The effective electron mass of crystals that contain germanium: locating a chosen value

Which of 11 crystals that contain germanium has an effective electron mass of 0.28 mₑ, within 0.01 mₑ? The effective electron mass is calculated with mBJ in VASP 6.6.1 for one candidate at a time. Structural relaxation preceded these calculations and was done with r2SCAN. Listed below is the band gap of each candidate, taken from earlier calculations.

| candidate | structure | band gap (eV) |
|---|---|---|
| ZnGeAsP | I2_12_12_1 | 1.619 |
| ZnGe2SnO7 | C2 | 4.046 |
| NaGeI3 | R3m | 1.394 |
| Si7GeC8 | F-43m | 2.363 |
| MgGe2O5 | P-1 | 4.782 |
| SiGeO4 | P2 | 6.922 |
| HfGeO3 | cubic perovskite | 2.388 |
| SiGeSnO6 | P2 | 5.423 |
| TaIrGe | half-Heusler | 1.101 |
| Mg2SiGeO6 | Cm | 5.652 |
| SiGeO4 | Cmmm | 4.902 |

The choice is guided by earlier results for crystals that contain germanium: in these, a larger band gap mostly comes with a larger effective electron mass. The first candidate is ZnGe2SnO7, and its effective electron mass comes out as 0.37 mₑ. Since the result is too high, the next candidate has a smaller band gap. This is HfGeO3, at 2.388 eV, and it gives 0.35 mₑ. Next, because the value is too high, comes NaGeI3, whose band gap of 1.394 eV is smaller. Its result is 0.29 mₑ. The crystal thus meets the target within the tolerance, and the search ended.